The question here is at which biaxial strain in the (111) plane the strain normal to the plane of SrO (rock salt) reaches 0.32 %, within 0.07 %. We answer it with PBEsol+D3 calculations in SIESTA 5.4.2. Runs can be done at -1, -0.5, +0.5 and +1 %, but not at any setting in between or beyond.

We start at −1 % and get 0.69 %.

Physics helps here: a crystal that is stretched in a plane usually gets thinner across it. As the current value is too high, we move to −0.5 %. The result is 0.35 %.

That meets the target of 0.32 %. The search is complete after two runs.